At which biaxial strain in the (100) plane does the band gap of Ga2O3 (C2/m) reach 4.01 eV, within 0.02 eV? This is answered here by calculations with HSE06 in VASP 6.6.1. All structures were first relaxed with r2SCAN. Only then were the listed properties calculated, with a different method. Calculations are available only at the following settings: -2.4, -1.2, 0, +1.2 and +2.4 %.

A first calculation at 0 % yields 4.20 eV.

Too high so far. A second point is needed to see the direction, and the run at −2.4 % gives 4.32 eV.

A linear estimate from the last two results puts the target near +3.8 %. We run the closest available setting, +2.4 %, and obtain 4.02 eV.

This is close enough to 4.01 eV to stop, after three runs in total.